Which of these 9 crystals that contain oxygen has a formation energy of −0.362 eV/atom, within 0.040 eV/atom? To find out, I calculate the formation energy for one candidate at a time with PBE+D3(BJ) in Quantum ESPRESSO 7.5.

Earlier calculations give the volume per atom for every candidate, as follows:

```
candidate,volume per atom (Å³)
ZnSnO2 (P4mm),16.7
NaBiO2 (P4mm),15.2
AuSO3 (P2_1/m),14.0
BaGeCO (P3m1),17.7
ZnIn2SiO6 (P-6m2),11.8
MgZnH4O4 (P2/m),8.0
LiGaH4O4 (P2/m),7.6
Zn3Cu3S5O (P3m1),17.3
Al3GaAg4Se4O4 (R3m),16.8
```

In earlier results for crystals that contain oxygen, the ones with a larger volume per atom were mostly also the ones with a higher formation energy, and that guided the order of the search. First came ZnIn2SiO6. Its formation energy came out at −1.713 eV/atom. Since the result is below the target, I moved to a larger volume per atom and took Zn3Cu3S5O (17.3 Å³), which gave −0.375 eV/atom. With −0.375 eV/atom, Zn3Cu3S5O meets the target of −0.362 eV/atom. In all, this took two runs.